We look for a crystal with a density of 5.873 g/cm³, give or take 0.500 g/cm³, among 11 crystals of three elements. Each candidate is calculated in turn with PBEsol in VASP. Each candidate's mean atomic mass is already available and is shown in the table.

| candidate | mean atomic mass (u) |
|---|---|
| InAu2Pd (Pmmm) | 153.8 |
| Mg5Se2S3 (Cm) | 37.6 |
| RbClF2 (R-3m) | 39.7 |
| Mn3Zn4Re (P4/mmm) | 76.6 |
| Ta6GeSn (Pm-3) | 159.6 |
| Hg6Sb3As (R-3m) | 164.4 |
| V6CdGe (Pm-3) | 61.3 |
| NbMoSi4 (Cmmm) | 50.2 |
| Si9GeC2 (Pm) | 29.1 |
| ScInCu2 (Heusler) | 71.7 |
| Ni3Ir5Ge4 (Pmm2) | 119.0 |

To choose among the candidates, we relied on a trend seen in earlier results for crystals of three elements: a higher mean atomic mass mostly comes with a higher density. The search begins with InAu2Pd. Its density is 14.997 g/cm³. Too high, so we move to a lower mean atomic mass. The candidate NbMoSi4 has 50.2 u and gives 6.014 g/cm³. This is within the tolerance of the target value, so this crystal is the one we wanted and no further candidates need to be checked.